The volume per atom of GaInN2 (R-3m) should come to 10.98 Å³, within 0.01 Å³. Calculations in VASP with PBEsol show at which strain along [0001] under uniaxial stress this happens. Runs are possible only at 0, +1, +2 and +3 %.

The first run, at +2 %, gives 11.12 Å³. Because stretching a crystal usually gives it more volume, a value that is too high calls for a step toward 0 %. That run yields 10.98 Å³. The value falls within the tolerance. No further run is needed.